The aim is to find the share of Si replaced by Ge at which Si (diamond) has a longitudinal speed of sound of 6.940 km/s, within 0.300 km/s. The longitudinal speed of sound is calculated with PET-OMat-S in UPET 0.3.1. The available settings are restricted to 0, 12.5, 50, 87.5 and 100 %.

Run 1 is made at 100 %. Result: 4.708 km/s. The first run used the outermost setting and gave a value that is too low. Only settings on one side remain, so the next run uses 50 %. It gives 6.134 km/s.

Fitting a straight line to the last two results puts the target near 22 %. The run is made at 12.5 %, the nearest available setting, and gives 7.765 km/s. Between 12.5 % and 50 % there is no further setting, and the target of 6.940 km/s lies between their two results. Neither result is within the tolerance. The best available result is 6.134 km/s for 50 %. A straight line through both results crosses 6.940 km/s at about 31 %.